**Searching crystals of space group I4_1/amd that contain oxygen for a target lattice parameter a**

We want to find, among 11 crystals of space group I4_1/amd that contain oxygen, one with a lattice parameter a of 7.320 Å, give or take 0.080 Å. Candidates are calculated one after another with PBE+U in VASP.

We already have the mean atomic mass for all the candidates. It is given in the table below.

```json
[
  {"candidate": "Co2Hg2OF6", "mean atomic mass (u)": 59.00},
  {"candidate": "Cr2Hg2OF6", "mean atomic mass (u)": 57.74},
  {"candidate": "FeAl2O4", "mean atomic mass (u)": 24.83},
  {"candidate": "Ni2AsO5", "mean atomic mass (u)": 34.04},
  {"candidate": "Ni2SbO5", "mean atomic mass (u)": 39.89},
  {"candidate": "GdVO4", "mean atomic mass (u)": 45.36},
  {"candidate": "CdFe2O4", "mean atomic mass (u)": 41.16},
  {"candidate": "GeFe2O4", "mean atomic mass (u)": 35.47},
  {"candidate": "Ni2PO5", "mean atomic mass (u)": 28.54},
  {"candidate": "Ta2Fe2O7", "mean atomic mass (u)": 53.23},
  {"candidate": "ErVO4", "mean atomic mass (u)": 47.03}
]
```

Among crystals of space group I4_1/amd that contain oxygen, a higher mean atomic mass has mostly gone with a larger lattice parameter a in earlier results. We use this to choose the next candidate.

1. The search begins with Ni2AsO5, giving 5.569 Å.
2. This is below the target, so we move to a crystal with a higher mean atomic mass, namely Co2Hg2OF6 (59.00 u), which gives 7.526 Å.
3. From a straight line through the last two results, the mean atomic mass we want is about 56.37 u. The nearest remaining candidate is Cr2Hg2OF6 (57.74 u), giving 7.779 Å.
4. For Cr2Hg2OF6, the result moves away from the target, which the rule of thumb did not lead us to expect. Other factors besides the mean atomic mass must play a part, so the search goes on. Since the value is too high, a crystal with a lower mean atomic mass comes next. That is Ta2Fe2O7, at 53.23 u, and it yields 7.307 Å.

The result meets the target of 7.320 Å, so this is the crystal we wanted.